Calculations with PBE in the unnamed plane-wave code are used to find which of 10 crystals of space group R3 that contain oxygen has a Debye temperature of 453.45 K. Candidates are taken one by one, and a deviation of up to 10.00 K is accepted. Known values of the mean nearest-neighbour distance, from earlier calculations, are listed for each candidate below.

| candidate | mean nearest-neighbour distance (Å) |
|---|---|
| Lu2AlGaO6 | 1.98 |
| Ti2ZnGeO6 | 1.93 |
| NaLiTaNbO6 | 1.98 |
| Mg2TiSiO6 | 1.87 |
| AlGaIn2O6 | 1.98 |
| ScAl2GaO6 | 1.93 |
| YGaIn2O6 | 2.08 |
| Ga3InO6 | 1.97 |
| HfCd2SnO6 | 2.11 |
| ScAlGa2O6 | 1.94 |

For crystals of space group R3 that contain oxygen, earlier results show that the Debye temperature is mostly lower where the mean nearest-neighbour distance is larger. This helps in choosing which candidate to try.

For a start, HfCd2SnO6 is taken. Its Debye temperature is 429.01 K. The value lies below the target, so the next candidate needs a smaller mean nearest-neighbour distance. YGaIn2O6, with 2.08 Å, gives 432.37 K. A straight line through the last two results puts the target at a mean nearest-neighbour distance of about 1.89 Å. Of the remaining candidates, Mg2TiSiO6 comes nearest, with 1.87 Å, and gives 780.10 K. That is too high, so the next candidate has a larger mean nearest-neighbour distance: Lu2AlGaO6, with 1.98 Å. It gives 457.09 K. This crystal meets the target, which ends the search after four runs.